## Selecting one of the crystals of four elements by its formation energy

A formation energy of -0.606 eV/atom, within 0.070 eV/atom, is sought among 9 crystals of four elements. Candidates are calculated one after another with r2SCAN in VASP.

Earlier calculations provide the mean nearest-neighbour distance of all candidates. They are collected in the table below.

| candidate | structure | mean nearest-neighbour distance (Å) |
|---|---|---|
| ZrNbW2N4 | Pmm2 | 2.177 |
| TiTa2NbC4 | I-4m2 | 2.207 |
| In2CdGeBi4 | I-42m | 2.822 |
| Mg3Zn4CdO8 | Pm | 1.976 |
| Mg2GeSn2O8 | C2/m | 1.940 |
| TiNbCN | P4mm | 2.160 |
| Sr2HfSnO6 | P4/mcc | 2.171 |
| Al3GaSb2As2 | Amm2 | 2.533 |
| MgZnSn2As4 | Ama2 | 2.509 |

Among crystals of four elements, a larger mean nearest-neighbour distance mostly goes with a higher formation energy, according to earlier results. The search made use of this.

The first candidate is ZrNbW2N4. Its formation energy is -0.918 eV/atom. This is too low. A crystal with a larger mean nearest-neighbour distance is next. This is TiTa2NbC4, with a mean nearest-neighbour distance of 2.207 Å. It gives -0.844 eV/atom. The value is too low. The search moves to a larger mean nearest-neighbour distance. MgZnSn2As4, with 2.509 Å, gives -0.304 eV/atom. Of the values computed in three runs, the one for TiTa2NbC4 (-0.844 eV/atom) came closest. By those results and the search rule, the wanted crystal should have a mean nearest-neighbour distance between 2.207 Å and 2.509 Å. No untried candidate falls there, so the search ends without a result.